For Ge5Te4S (I4/mmm), we search for the pressure that yields a density of 6.026 g/cm³, allowing a deviation of 0.020 g/cm³. Each trial is a calculation with PET-OMat-S in UPET 0.3.1. Runs can be made at 0, 1, 2 and 4 GPa, but not at values in between or beyond these.

At 1 GPa, the initial run gives a value of 5.922 g/cm³. The result up to this point is too low. It is known that pressure raises the density, so the setting has to be shifted accordingly, and with 2 GPa the calculation gives 6.037 g/cm³. With this result inside the tolerance, the search stops, having taken two runs in total. An interpolation between the runs places the setting for exactly 6.026 g/cm³ at about 1.90 GPa.